# Screening crystals that contain oxygen for a wanted value of the density

The density is to be calculated with PBE in VASP 6.6.1, one crystal at a time, until one of 10 crystals that contain oxygen is found with a value of 6.3 g/cm³, within 0.2 g/cm³. For every candidate, the mean atomic mass is known in advance:

| candidate | structure | mean atomic mass (u) |
|---|---|---|
| HfTiPb2O6 | Amm2 | 74 |
| Zr2NbSiO8 | Cmmm | 36 |
| Mg3As2O8 | P2_1/c | 27 |
| Li5VP2O9 | I4/mcm | 17 |
| Sr3HfMn2O9 | P4/mmm | 46 |
| TaVO4 | P-4m2 | 49 |
| SiO2 | Pna2_1 | 20 |
| ZnCd4O5 | I4/m | 60 |
| HfSi2GeO8 | I-4m2 | 36 |
| TaOsBi2O8 | I-4 | 76 |

For crystals that contain oxygen, earlier results suggest that the mean atomic mass and the density mostly rise together. Candidates with a higher mean atomic mass are therefore expected to have a higher density.

We start with Li5VP2O9. Its density comes out as 2.8 g/cm³. The value is too low, so the search turns to a higher mean atomic mass: Sr3HfMn2O9, at 46 u, gives 6.2 g/cm³. That is within the tolerance, so this is the crystal the search was meant to find.